# Finding the right share of Ba replaced by Ca for the mean nearest-neighbour distance of BaTiO3 (cubic perovskite)

In this part we want to find the share of Ba replaced by Ca at which the mean nearest-neighbour distance of BaTiO3 (cubic perovskite) reaches 2.1025 Å, within 0.0040 Å. To answer this we ran calculations with r2SCAN in the unnamed plane-wave code. The calculations could be done at 0, 25, 50, 75 and 100 % only.

The first run, at 100 %, gives 2.0857 Å. The value from the first run, at the extreme setting, was too low. With only one direction left to go, we moved on to 75 %. This run gave 2.1020 Å. We stopped here, since this result is within the tolerance. In total the search took two runs.